For In2SbAs (P-4m2), the aim is a volume per atom of 31.38 Å³ within 0.03 Å³, reached by varying the biaxial strain in the (001) plane. The runs use PET-OMAD-S in UPET. Calculations are available only at the settings 0, +1, +2 and +3 %.

Starting at +1 %, the calculation returns 31.61 Å³. The value obtained so far is too high. Since stretching a crystal usually gives it more volume, the next run uses 0 %, which gives 31.36 Å³. With the result inside the tolerance, the search is complete after two runs.